Which of 9 crystals that contain molybdenum has an effective electron mass of 4.1 mₑ, within 0.1 mₑ? We calculate the effective electron mass with PBEsol in VASP, one candidate at a time. Earlier calculations give the band gap for every candidate, as shown in the following table.

```
candidate   structure  band gap (eV)
BaMgWMoO8         I-4           3.10
Zn3MoN4          P2_1           0.39
ZnCdMo2O8          P2           2.25
MoTeO6           I4/m           0.77
BeMoO4          F-43m           4.01
Rb3Mo2Cl9    P6_3/mmc           0.65
HfFe2MoSb2        R3m           0.39
Sr2CaMoO6        I4/m           2.31
La2MoO6         P-31m           1.74
```

When we look at earlier results for crystals that contain molybdenum, a larger band gap tends to go with a larger effective electron mass. That gives us a sensible way to choose. Starting with BaMgWMoO8, we get an effective electron mass of 1.6 mₑ. To bring the value up toward the target, we try BeMoO4, with a larger band gap of 4.01 eV. The result is 4.0 mₑ. This is within the tolerance of the target, so this crystal is the one we were looking for.